The question is which of 14 crystals of space group Cm has a formation energy of -0.57 eV/atom, within 0.06 eV/atom. Candidates were calculated one after another with r2SCAN+rVV10 using VASP.

Each candidate's mean atomic mass, known beforehand, is shown below.

| candidate | mean atomic mass (u) |
|---|---|
| Ta4Te5S3 | 121.50 |
| GaInSbAs | 95.31 |
| Sn2SeS3 | 68.76 |
| YSc4InN6 | 38.97 |
| Al2Ga2PN3 | 33.30 |
| BaSn3O4 | 69.68 |
| GeBiSbTe4 | 130.54 |
| W2Mo2TeSe7 | 103.33 |
| GaBi2SbTe6 | 137.50 |
| Bi3SbTe3SeS2 | 127.46 |
| Ge4Se3S | 69.94 |
| Al2B4AsN5 | 20.18 |
| W3Te5Se | 140.94 |
| AlSbP2 | 52.67 |

In the search, use was made of the tendency, seen in earlier results for crystals of space group Cm, of a higher mean atomic mass to go mostly with a higher formation energy.

The search was begun with Bi3SbTe3SeS2, for which -0.31 eV/atom was obtained. As the value exceeded the target, W2Mo2TeSe7, whose mean atomic mass is lower at 103.33 u, was calculated next and gave -0.61 eV/atom. Since the result corresponds to the target of -0.57 eV/atom, this crystal was taken as the one sought.